## InTe (single layer): adjusting biaxial strain in its plane to obtain a required film height

The film height of InTe (single layer) is to be brought to 5.56 Å, within 0.01 Å, by adjusting the biaxial strain in its plane. All runs use PBE in Quantum ESPRESSO 7.5. The admissible settings are limited to -1, 0, +1 and +2 %.

A first calculation is made at 0 %, with the result 5.60 Å. The value exceeds the target, and one run alone does not indicate the direction of change. A second run at -1 % yields 5.64 Å. A linear estimate from the last two results places the target near +1.0 %. At +1 %, the closest setting available, the value is 5.56 Å. This meets the target within the tolerance. The search concludes after three runs.